We look for a density of 2.682 g/cm³, within 0.300 g/cm³, among 11 crystals of two elements. The density is calculated with r2SCAN+rVV10 in VASP, one candidate at a time. The mean atomic mass is already known for every candidate. Here it is:

| candidate | structure | mean atomic mass (u) |
|---|---|---|
| ZrI2 | Pmn2_1 | 115.0 |
| GeSe | Pnma | 75.8 |
| Mg2C | antifluorite | 20.2 |
| Mg2Si | antifluorite | 25.6 |
| NbB2 | P6/mmm | 38.2 |
| V3Cr | Fm-3m | 51.2 |
| TiTe2 | CdI2 type | 101.0 |
| TiPt3 | Cu3Au type | 158.3 |
| Mn3Si | Cu3Au type | 48.2 |
| RuSb2 | Pnnm | 114.9 |
| LaC6 | Pm-3m | 30.1 |

We can lean on earlier results for crystals of two elements. In those, crystals with a higher mean atomic mass mostly had a higher density. The choice follows this trend.

First candidate: LaC6. Its density is 4.809 g/cm³. The result is too high. We move to a lower mean atomic mass and take Mg2C (20.2 u). It gives 2.547 g/cm³. Mg2C gives 2.547 g/cm³. That meets the target of 2.682 g/cm³. It took two runs.